Which of 11 films with (11-20) faces that contain ruthenium has a surface energy of 2.9 J/m², within 0.1 J/m²? We calculate the surface energy one candidate at a time with PBE in VASP.

The following table collects the mean nearest-neighbour distance of the candidates from earlier calculations.

| candidate | crystal structure | film | mean nearest-neighbour distance (Å) |
|---|---|---|---|
| Ru(11-20) | hcp | 9.5 Å | 2.62 |
| NiRu(11-20) | R-3m | 5.2 Å | 2.48 |
| Ru2N(11-20) | R-3m | 4.1 Å | 1.86 |
| RuMo(11-20) | R-3m | 8.3 Å | 2.59 |
| MgRuN2(11-20) | R3m | 9.8 Å | 1.91 |
| IrRuSi4(11-20) | R-3m | 4.0 Å | 2.38 |
| PdRuSi4(11-20) | R-3m | 6.0 Å | 2.42 |
| AgRu(11-20) | WC type | 8.1 Å | 2.55 |
| IrRu(11-20) | R-3m | 6.8 Å | 2.60 |
| LuRuS2(11-20) | R-3m | 3.9 Å | 2.42 |
| Ni2Ru2SiGe(11-20) | P3m1 | 6.2 Å | 2.43 |

The choice follows a trend from earlier results for films with (11-20) faces that contain ruthenium: where the mean nearest-neighbour distance is larger, the surface energy is mostly higher.

1. For Ru(11-20), the first candidate, we get 3.4 J/m².
2. Too high. We therefore turn to NiRu(11-20), whose mean nearest-neighbour distance is smaller at 2.48 Å, and obtain 2.5 J/m².
3. By linear estimate from the last two results, the target lies near a mean nearest-neighbour distance of 2.54 Å. The closest remaining candidate, AgRu(11-20) at 2.55 Å, gives 1.1 J/m².
4. AgRu(11-20) does not follow the rule of thumb: its result moves away from the target. Other factors besides mean nearest-neighbour distance play a part, and we keep searching. We are below the target and move to a larger mean nearest-neighbour distance: IrRu(11-20), at 2.60 Å, yields 2.9 J/m².

This is the crystal in question, and the search ends after four runs.